**Density of Ti3Al2Cu2 (I4mm) as a function of biaxial strain in the (001) plane**

r2SCAN calculations with VASP 6.6.1 locate the biaxial strain in the (001) plane giving Ti3Al2Cu2 (I4mm) a density of 5.208 g/cm³ (tolerance 0.010 g/cm³). Calculations are available only at -4.5, -3, -1.5 and 0 %.

A first calculation at −4.5 % yields 5.413 g/cm³. With the value too high, the next step follows from physics: stretching a crystal usually lowers its density. Hence −3 %, giving 5.343 g/cm³. Linear estimation puts the target at about −0.1 %. The nearest setting available is 0 %, giving 5.209 g/cm³. This is within tolerance, and the search ends.